Share of Pt replaced by Li required for a given lattice parameter b of AgAu2Pt3 (C2)

This section determines the share of Pt replaced by Li for which the lattice parameter b of AgAu2Pt3 (C2) is 8.4810 Å within 0.0010 Å. All runs use PBEsol in the unnamed code. Runs are available at 0, 5.56, 8.33 and 16.67 % and at no intermediate or further settings.

A first run at 5.56 % results in 8.4841 Å. The result is too high. A second run at 0 % is needed to see the direction of the change and gives 8.4896 Å. A straight line through the last two runs reaches the target at about 8.7 %. The nearest available setting is 8.33 %, which gives 8.4814 Å. This meets the target within the tolerance. The search stops here, with three runs made in total.